Search over the biaxial strain in the (0001) plane for a desired strain normal to the plane of ZnGeO3 (R3c)

Which biaxial strain in the (0001) plane gives ZnGeO3 (R3c) a strain normal to the plane of -1.3 %, within 0.1 %? To find out, we ran PBE+D3 calculations in CP2K at several settings. We were able to run the calculations at -2, -1, +1 and +2 %, and at no other settings.

At +1 %, the starting point, the result is -0.7 %. Because a crystal that is stretched in a plane usually gets thinner across it, a result that is too high tells us which side of the range to try next. We therefore choose +2 % and obtain -1.3 %. The search is therefore complete after two runs.